Biaxial strain in the (11-20) plane needed for a chosen density in MnZn4S5 (P3m1)

Which biaxial strain in the (11-20) plane brings the density of MnZn4S5 (P3m1) to 4.03 g/cm³? We accept results within 0.01 g/cm³. Each run is done with MACE at the MACE-MPA-0+D3(BJ) level. The list of possible settings is fixed: -2.4, -1.6, -0.8 and 0 %. Runs at other settings are not possible.

At 0 %, the first calculation gives 4.01 g/cm³. The last result is too low. The relevant physics is that stretching a crystal usually lowers its density. -0.8 % lies on the side this suggests. Its result is 4.04 g/cm³. This matches 4.03 g/cm³ within the tolerance. No further runs are needed.